TiRu (CsCl type): setting the in-plane stress by changing the biaxial strain in the (110) plane

For TiRu (CsCl type), the biaxial strain in the (110) plane is changed until the in-plane stress is -7.20 GPa, within 0.60 GPa. All runs are done with PBEsol in the unnamed plane-wave code. Only the values -1.6, -0.8, +0.8 and +1.6 % can be sampled in the calculations.

We start at +1.6 %. The result is 5.64 GPa. The value so far is too high. We know that more stretching needs more tensile stress. The next run therefore used +0.8 %. It gave 2.95 GPa. The last two runs, joined by a straight line, point to about -2.22 %. At -1.6 %, the nearest available setting, the result is -6.97 GPa. The result is within the tolerance, so the search stops. In total we made three runs.